The aim of this part is to find the thickness of a film with (100) faces at which the ionisation energy of SiO2 (rutile) reaches 9.038 eV, to within 0.020 eV, using LDA calculations in VASP 6.6.1. The crystal structures used here had already been relaxed with r2SCAN before these calculations were carried out. Only the settings 4.2, 6.3, 8.4 and 10.5 Å were available for the runs.

A first run was made at 10.5 Å and gave 8.880 eV. A value below the target was obtained in the first run, which used a setting at one end of the range. The search is therefore continued on the one remaining side, with 6.3 Å. The result is 9.037 eV. This value is sufficiently close to the target, and so no further runs were needed.